### Looking through point defects in crystals that contain scandium for a given defect formation energy

I looked for a crystal among 11 point defects in crystals that contain scandium whose defect formation energy is 12.62 eV, allowing 0.30 eV either way, using MACE-MPA-0 in MACE on one candidate at a time. Below is the outward shift of the neighbours of each candidate, taken from earlier calculations.

| candidate | crystal structure | defect | mean outward shift of neighbours (Å) |
|---|---|---|---|
| Sc2AlN3 | Cmcm | Sc-on-Al antisite, cell of 24 atoms | 0.06 |
| YScN2 | C2/m | N vacancy (next to 2 Sc and 4 Y), cell of 31 atoms | 0.11 |
| YSc2InN4 | R3m | N vacancy (next to 3 In and 3 Y), cell of 31 atoms | 0.02 |
| ScAlO3 | R3c | Sc vacancy, cell of 39 atoms | 0.16 |
| ScCoTe | P-43m | Co vacancy, cell of 23 atoms | 0.02 |
| ScAl2GaN4 | P3m1 | Al-on-Ga antisite, cell of 32 atoms | -0.05 |
| ScInCdO4 | R3m | Cd vacancy, cell of 27 atoms | 0.08 |
| ScGaIn2O6 | R3 | In-on-Ga antisite, cell of 40 atoms | 0.12 |
| ScZr2CN2 | P3m1 | Zr vacancy (next to 3 C and 3 N), cell of 23 atoms | 0.10 |
| Sc2GaIn2N5 | R3m | Ga-on-In antisite (site 2 of 2), cell of 30 atoms | -0.11 |
| ScAg | CsCl type | Sc vacancy, cell of 31 atoms | 0.08 |

For point defects in crystals that contain scandium, earlier results suggest that the defect formation energy is mostly higher when the outward shift of the neighbours is larger. I pick the next candidate with this in mind.

The first run, on the In-on-Ga antisite in ScGaIn2O6, gives 0.71 eV. To bring the value up I go to a larger outward shift of the neighbours: the Sc vacancy in ScAlO3 at 0.16 Å gives 12.42 eV. So this is the one, found after two runs.